Finding a given ionisation energy among films with (001) faces

The target is an ionisation energy of 5.40 eV, within 0.07 eV, among 12 films with (001) faces. Each candidate's ionisation energy is calculated in turn with RPBE in VASP. The geometries come from a prior relaxation with PBE.

The band gap for each candidate, from earlier calculations:

```
candidate     crystal structure                    film  band gap (eV)
HfTiO4(001)                P2/c                  10.3 Å          2.248
SrMoO4(001)              I4_1/a                  12.2 Å          3.651
SrMgO2(001)                Pnma                  17.1 Å          2.766
BiAsO4(001)              I4_1/a                  11.9 Å          2.454
SnF2(001)              P4_12_12                  15.0 Å          3.139
KSClO3(001)                   –   7 Å, S at the surface          2.193
Ge(001)                 diamond         4.3 Å, H-capped          2.112
KClO4(001)                    –   7 Å, O at the surface          5.484
KSeClO3(001)                  –  7 Å, Se at the surface          1.135
AgCl(001)             rock salt                  11.2 Å          1.280
SiGeO4(001)                P2/c                   7.0 Å          2.764
PbTe(001)             rock salt                   6.6 Å          1.315
```

Earlier results for films with (001) faces show that those with a larger band gap mostly have a higher ionisation energy. I used this to choose the candidates.

The first candidate is SnF2(001), with an ionisation energy of 5.67 eV. The value is too high, so a smaller band gap is needed. SrMgO2(001), at 2.766 eV, gives 5.40 eV. This is the crystal in question. The search is finished after two runs.